**Finding the strain along [110] under uniaxial stress that gives K2TiCl6 (Fm-3m) the wanted transverse strain**

We want to find the strain along [110] under uniaxial stress at which K2TiCl6 (Fm-3m) has a transverse strain of -0.24 %, give or take 0.04 %. To find it, we run PET-OMAD-S in UPET. Runs exist for -1.6, -0.8, +0.8 and +1.6 %. Those are the only settings we can pick from.

We start at -1.6 % and get 0.44 %.
The current value is too high. It is known that a crystal that is stretched in one direction usually shrinks across it. Following that, the next setting is +0.8 %, with a result of -0.22 %.
This result is within the tolerance, which ends the search.